**Finding the pressure that gives Ge3C5 (Cm) the wanted lattice parameter b**

The aim here is to find the pressure at which Ge3C5 (Cm) has a lattice parameter b of 3.0842 Å, within 0.0020 Å. The calculations use GFN1-xTB in tblite 0.8.0. The available runs cover 0, 1.5, 3 and 6 GPa, and nothing in between or beyond.

We start at 1.5 GPa, which gives 3.0955 Å. The value so far is too high. Since pressure usually shortens the lattice parameters, the next setting to try is 6 GPa, which gives 3.0643 Å. Going by a straight line through the last two runs, the target should be at about 3.1 GPa. Running at the nearest setting, 3 GPa, gives 3.0855 Å. That result is within the tolerance, which ends the search.